At which pressure does GaAlP2 (P3m1) reach a minimum direct gap of 2.132 eV, within 0.020 eV? Runs with SCAN in GPAW answer this. The available settings are 0, 2, 4 and 8 GPa, and no others can be run.

Run 1: 0 GPa, result 2.022 eV. Run one sat at the edge of the available settings and came out too low. With one side left to search, 2 GPa is next. Result: 2.118 eV. This result is close enough to 2.132 eV, and the search ends.